**The surface energy across films with (001) faces: a search for a set value**

The aim is to identify, among 11 films with (001) faces, a crystal whose surface energy is 0.34 J/m² within 0.06 J/m². Candidates are calculated sequentially with PBE, using Quantum ESPRESSO 7.5. The mean nearest-neighbour distance of each candidate is known from earlier calculations and is listed below.

| candidate | crystal structure | film | mean nearest-neighbour distance (Å) |
|---|---|---|---|
| SnO2(001) | rutile | 8.1 Å | 2.0259 |
| SnSiO4(001) | P-42_1m | 11.9 Å | 1.8650 |
| LuTaO4(001) | P2/c | 7.9 Å | 1.9378 |
| YBi(001) | rock salt | 15.8 Å | 3.1193 |
| AuSn4(001) | Ccce | 9.8 Å | 2.8263 |
| Cr3Se4(001) | C2/m | 17.2 Å | 2.4928 |
| In(001) | I4/mmm | 9.2 Å | 3.3787 |
| PtSn4(001) | Ccce | 6.5 Å | 2.6807 |
| HfN(001) | rock salt | 13.6 Å | 2.2179 |
| CuS(001) | Cmcm | 13.7 Å | 2.2179 |
| Ti(001) | fcc | 8.2 Å | 2.7609 |

The selection relies on a trend seen in earlier results for films with (001) faces: a larger mean nearest-neighbour distance mostly accompanies a lower surface energy. The search begins with LuTaO4(001), which gives 1.37 J/m². As the result lies above the target, PtSn4(001) is chosen next for its larger mean nearest-neighbour distance of 2.6807 Å. It yields 0.57 J/m². A straight line through the last two results places the target at a mean nearest-neighbour distance of about 2.8943 Å. Of the remaining candidates, AuSn4(001) comes closest, at 2.8263 Å, and gives 0.42 J/m². The result is too high. The next candidate therefore has a larger mean nearest-neighbour distance: YBi(001), at 3.1193 Å, which gives 0.48 J/m². For YBi(001), the result departs from the target instead of approaching it. This indicates that the mean nearest-neighbour distance does not account for everything. The search continues nonetheless. With the value too high, the next choice is In(001), whose mean nearest-neighbour distance of 3.3787 Å is larger. The calculation gives 0.37 J/m². With this result the target of 0.34 J/m² is met within the tolerance, and the search among the crystals ends here.